The search covered 9 crystals with the spinel structure, and the aim was a formation energy of −2.04 eV/atom, within 0.06 eV/atom. The formation energy was obtained for each candidate in turn with LDA in SIESTA. The values of the mean atomic mass, known in advance for each candidate, are collected below.

```
candidate,mean atomic mass (u)
Co2NiS4,44
CuRh2S4,57
TiFe2O4,32
CuRh2Te4,111
ZnNi2O4,35
LiAu2F4,68
Mg2VO4,23
LiAg2F4,43
Co2CuS4,44
```

Among crystals with the spinel structure, a higher mean atomic mass had mostly gone with a higher formation energy in earlier results. The choice of candidates followed this trend. The first crystal calculated was CuRh2S4. Its formation energy came out at −0.66 eV/atom. The result exceeded the target, and a candidate with a lower mean atomic mass was chosen, Mg2VO4 at 23 u. This gave −3.01 eV/atom. A straight line through the two most recent results met the target at a mean atomic mass of about 37 u. Since ZnNi2O4 came nearest with 35 u, it was taken next and gave −1.34 eV/atom. A linear estimate from the last two results placed the target near a mean atomic mass of 30 u. The closest remaining candidate was TiFe2O4, with 32 u, which gave −2.19 eV/atom. The search concluded after four runs without identifying the crystal. The interval from 32 u to 35 u was where its mean atomic mass should have fallen, as judged from the results and the rule that had directed the search. None of the untried candidates had a value in that range. The closest value recorded was −2.19 eV/atom, belonging to TiFe2O4.